### Search over pressure for a target lattice parameter c in La2TeS2 (I4/mmm)

The question for this part of the work was at what pressure the lattice parameter c of La2TeS2 (I4/mmm) comes to 13.87 Å, within 0.03 Å. We answered it with PBEsol calculations in Quantum ESPRESSO 7.5. The set of settings we were able to run comprises 0, 2, 4 and 6 GPa and nothing else.

At 0 GPa, the first calculation returned 14.11 Å. The value obtained so far was too high, and since pressure usually shortens the lattice parameters, the search moved to 4 GPa, which gave 13.65 Å. The last two runs, joined by a straight line, point to about 2.1 GPa. At 2 GPa, the nearest setting we could use, the calculation gave 13.86 Å. This lies within the tolerance, so the search ended here after three runs.

To close this part of the report, the table below sets out each run in the order in which it was made.

```
pressure (GPa),c (Å)
0,14.11
4,13.65
2,13.86
```